Among 12 crystals that contain zirconium, one with a formation energy of −2.3327 eV/atom to within 0.1000 eV/atom is sought. Each candidate in turn is calculated with PBE in the unnamed plane-wave code. The candidates and their known mean atomic masses are as follows.

| candidate | mean atomic mass (u) |
|---|---|
| Cs2ZrBr2F4 (P4/mmm) | 66 |
| Zr3HfSi3Ge (Pm) | 76 |
| ZrWO4 (Pc) | 57 |
| Lu2ZrCoO6 (Fm-3m) | 60 |
| ZrTiCrN3 (I4mm) | 39 |
| KLaZr2O6 (P4/mmm) | 46 |
| ZrTi3Se8 (Cmmm) | 72 |
| Zr2HfTiSi3Ge (Pm) | 71 |
| Zr2CuPt (P4/mmm) | 110 |
| ZrTiTa2Si3Ge (Pm) | 82 |
| ZrWSi2Ge2 (Amm2) | 79 |
| ZrNbO4 (P4/mmm) | 41 |

For crystals that contain zirconium, previous results indicate that the formation energy is mostly higher where the mean atomic mass is higher. The search uses this to select candidates.

The search starts with ZrTi3Se8, which gives −1.0287 eV/atom. Too high a result calls for a lower mean atomic mass. The choice falls on KLaZr2O6, whose mean atomic mass is 46 u, and it gives −3.1778 eV/atom. A straight line through the last two results suggests a mean atomic mass near 56 u. ZrWO4, at 57 u, is the nearest remaining candidate and yields −2.4525 eV/atom. By a linear estimate, a mean atomic mass of about 59 u should meet the target. Among the remaining crystals, Lu2ZrCoO6 lies nearest with 60 u. Its result is −2.3123 eV/atom. The result agrees with −2.3327 eV/atom within the tolerance, which identifies this crystal as the one sought.